I searched 9 crystals that contain nickel for a Debye temperature of 326.1 K, with a tolerance of 5.0 K, calculating one candidate at a time with PBEsol in the unnamed code.

Here is the mean nearest-neighbour distance for each candidate, taken from earlier calculations:

| candidate | mean nearest-neighbour distance (Å) |
|---|---|
| TaAlNiIr (P4mm) | 2.56 |
| NiPt3W (Cm) | 2.65 |
| Zn2NiCu (Pmmm) | 2.52 |
| TiAlNiRu (P4mm) | 2.55 |
| NiAuSnSb (P3m1) | 2.63 |
| Al3NiIrRu (P3m1) | 2.52 |
| Lu3YNi4Sb4 (P-43m) | 2.68 |
| InNiCu2 (P4/mmm) | 2.61 |
| Ni3Cu3Sn2 (P-6m2) | 2.56 |

In earlier results for crystals that contain nickel, the ones with a larger mean nearest-neighbour distance mostly had a lower Debye temperature, which is what I used here.

1. For Al3NiIrRu, my first candidate, the Debye temperature is 439.6 K.
2. Since the value is too high, the next choice is InNiCu2, whose mean nearest-neighbour distance is larger at 2.61 Å. The result is 328.8 K.

This is the one, and the search ends here.